We look for the thickness of a film with (11-20) faces that brings the surface energy of Li5NCl2 (R-3m) to 0.56 J/m² within 0.01 J/m², using r2SCAN+D3(BJ) in the unnamed code. Only 3.6, 5.4, 7.2 and 9 Å are available as settings for the runs.

We start at 9 Å and obtain 0.73 J/m². We start at the end of the available settings, and the value comes out too high. The remaining settings all lie on one side, so we take 5.4 Å next and find 0.67 J/m².

The value approaches the target without reaching it, so we run at 3.6 Å. The result is 0.56 J/m². With this run the target 0.56 J/m² is met within the tolerance. The search is complete after three runs.